We search 11 crystals of space group Pm-3m for a longitudinal speed of sound of 3.7 km/s within 0.2 km/s. The longitudinal speed of sound of each candidate is calculated separately with PBEsol in the unnamed code. We list the mean nearest-neighbour distance of the candidates in the table below. The values are taken from earlier calculations.

| candidate | mean nearest-neighbour distance (Å) |
|---|---|
| Zr3HfCN3 | 2.284 |
| Sc3AlO | 2.348 |
| SnPb3S4 | 2.935 |
| Ca3GeN | 2.575 |
| ScIn3N4 | 2.305 |
| La3ZrO | 2.708 |
| ZrV3N4 | 2.114 |
| CsRb3F4 | 2.856 |
| ZrV3C4 | 2.139 |
| Y3ZnN | 2.552 |
| Ni4N | 1.989 |

For crystals of space group Pm-3m, earlier results link the mean nearest-neighbour distance to the longitudinal speed of sound. Those with a larger mean nearest-neighbour distance mostly have a lower longitudinal speed of sound. The search makes use of this trend.

The first candidate is Ca3GeN, with a longitudinal speed of sound of 6.0 km/s. Too high a result calls for a larger mean nearest-neighbour distance. The candidate SnPb3S4, at 2.935 Å, gives 3.8 km/s. This crystal meets the target within the tolerance. The search is complete.